### Tuning the lattice parameter c of TaNbCN (Cm) by pressure

At which pressure does the lattice parameter c of TaNbCN (Cm) equal 5.1083 Å, within 0.0020 Å? PET-OMAD-S calculations in UPET 0.3.1 are used to answer this. Runs are available at 0, 1.5, 3, 4.5 and 6 GPa and at no intermediate or further settings.

A first run at 1.5 GPa results in 5.1326 Å. So far the result is too high. From physics, pressure usually shortens the lattice parameters. Accordingly, 4.5 GPa was run next, and it gave 5.1129 Å. Continuing in the same direction to 6 GPa gives 5.1034 Å, as the previous step was too short. Neither 4.5 GPa nor 6 GPa gives a result within the tolerance, although 5.1083 Å lies between the two, and no setting lies between them. Of the two, 4.5 GPa is closer, with 5.1129 Å. A linear estimate puts the target at about 5.2 GPa.